Target: a minimum direct gap of 5.2 eV, within 0.1 eV, among 10 crystals of space group R-3 that contain oxygen. Method: r2SCAN in GPAW, one candidate per run.

Earlier calculations give the formation energy for every candidate, as the following table shows.

```
candidate	formation energy (eV/atom)
Mg6TeSO12	-2.2497
ZnCdC2O6	-1.5487
LaSn2BiO6	-1.7001
LaTaSn2O6	-2.4571
MnSiO3	-2.4278
MnSnO3	-1.8635
Y3ScO6	-3.8973
MnGeO3	-1.8770
TaPb2BiO6	-1.8779
SrSnB2O6	-2.6237
```

The choice of candidates is guided by a trend seen in earlier results for crystals of space group R-3 that contain oxygen: where the formation energy is higher, the minimum direct gap is mostly smaller.

MnSiO3 is calculated first, and its minimum direct gap is 3.5 eV.

The value is too low. We move to a lower formation energy and take SrSnB2O6 (−2.6237 eV/atom), which gives 5.2 eV.

That is within the tolerance, so this is the crystal the search was meant to find.